# Matching a specified band gap among crystals of space group R3m

Among 10 crystals of space group R3m, a crystal with a band gap of 0.97 eV (tolerance 0.20 eV) is sought. Each candidate is calculated separately with LAK in VASP 6.6.1. The candidates and their formation energy, as obtained in earlier calculations:

| candidate | formation energy (eV/atom) |
|---|---|
| ZrMoCN | -0.77 |
| GaBAs2 | -0.05 |
| HfGe2Sn | 0.24 |
| InBP2 | 0.07 |
| VWPC | -0.24 |
| CsBrO3 | -0.83 |
| Ga2O3 | -2.12 |
| KBrO3 | -0.80 |
| NaAsSe2 | -0.47 |
| AlIn4As5 | -0.46 |

Selection rule, valid for crystals of space group R3m: a higher formation energy mostly indicates a smaller band gap, according to earlier results. The first candidate is InBP2. Its band gap is 0.64 eV. The value is too low. GaBAs2, with its lower formation energy of -0.05 eV/atom, is calculated next and yields 0.69 eV. To raise the result, AlIn4As5 is chosen, whose formation energy is lower (-0.46 eV/atom). Its value is 0.57 eV. The result for AlIn4As5 moved away from the target, contrary to the rule of thumb. Formation energy therefore does not determine the outcome alone. The search continues. Since the value falls short of the target, the search moves to a lower formation energy. NaAsSe2, at -0.47 eV/atom, gives 0.95 eV. This crystal is the one sought, and the search ends.